Target: a minimum direct gap of 4.426 eV for YCl3 (P6_3/m), within 0.007 eV. Calculations with r2SCAN in GPAW 26.7.0 search over strain along [0001] under uniaxial stress. Only the settings -2.4, -1.6, -0.8 and 0 % are available for runs.

Starting at 0 % gives 4.477 eV. The first run used the extreme setting and gave a value that is too high, so only settings on one side remain. The next is −0.8 %, which gives 4.430 eV. That is close enough to 4.426 eV, within tolerance, so no further run is made.